**Finding the pressure at which GePb3C2 (P3m1) reaches a target lattice parameter c**

At which pressure does the lattice parameter c of GePb3C2 (P3m1) reach 21.81 Å, within 0.01 Å? This question is answered by calculations with PET-OMAD-S in UPET. Only the settings 0, 1, 2 and 3 GPa can be used in the calculations.

Starting at 2 GPa, the value comes out as 21.88 Å.

The value obtained so far is too high. Since pressure usually shortens the lattice parameters, the next run uses 3 GPa, which gives 21.81 Å.

This result lies within the tolerance of the target, and the search ends here.